Sought is the share of Si replaced by Ge at which WSi2 (I4/mmm) has a volume per atom of 13.442 Å³ (within 0.080 Å³). Calculations with r2SCAN+SOC in the unnamed code are used for this. Runs can be performed at the following settings only: 0, 25, 50, 75 and 100 %.

A first run at 50 % gives 14.222 Å³. This lies above the target. To see which way to go, a second run is made at 100 %, which gives 15.062 Å³.

The last two runs are joined by a straight line, which meets the target at about 4 %. The nearest setting, 0 %, gives 13.408 Å³. Since the tolerance is satisfied, the search stops at this point, after three runs.